The target is a density of 8.71 g/cm³ ± 0.03 g/cm³ for FeAs (Pnma). The biaxial strain in the (001) plane is varied, and each setting is evaluated with PBEsol in VASP. Calculations are available only at -3, -1.5, 0, +1.5 and +3 %.

The search was started at +1.5 %, where a value of 8.26 g/cm³ was obtained. As the result is too low and stretching a crystal usually lowers its density, the search was moved accordingly. With 0 %, 8.41 g/cm³ was obtained. A linear estimate from the last two results places the target near -3.0 %. The closest available setting is -3 %, which gave 8.71 g/cm³. This lies within the tolerance, and the search was completed.